We look for a crystal among 12 crystals of four elements with a mean nearest-neighbour distance of 2.5736 Å, to within 0.0300 Å. Each candidate is calculated separately, using PET-OMAD-S in UPET.

Each candidate's mean atomic mass is known in advance. The values are:

```
candidate    structure  mean atomic mass (u)
BaAgTeF         P4/nmm                  97.9
BaCuTeF         P4/nmm                  86.9
TiTa2VSi4         Pmm2                  71.6
HfTi3Ni4Sn4      P-43m                  86.0
BeHg4Te4Se         R3m                 140.1
ReWTeSe9          P3m1                 100.7
Si4Ge6SnPb          Pm                  72.8
LuZnAlC2         P-4m2                  58.3
ZnCu2GeS4        I-42m                  49.2
ScAlGa2N4         P3m1                  33.4
Al4SbAs2P           Cm                  51.3
ZrCu2WO6           R-3                  49.8
```

Among crystals of four elements, a higher mean atomic mass has mostly gone with a larger mean nearest-neighbour distance in earlier results, and the search uses this to choose the next candidate. The search begins with BaCuTeF, whose mean nearest-neighbour distance is 2.6422 Å. Since the value is too high, we pick Si4Ge6SnPb, whose mean atomic mass is lower at 72.8 u. The calculation gives 2.4257 Å. The linear estimate from the last two results is a mean atomic mass of about 82.4 u. We take HfTi3Ni4Sn4, the nearest candidate left with 86.0 u, and obtain 2.5523 Å. Its result is within the tolerance, so the search stops here with this crystal as the answer.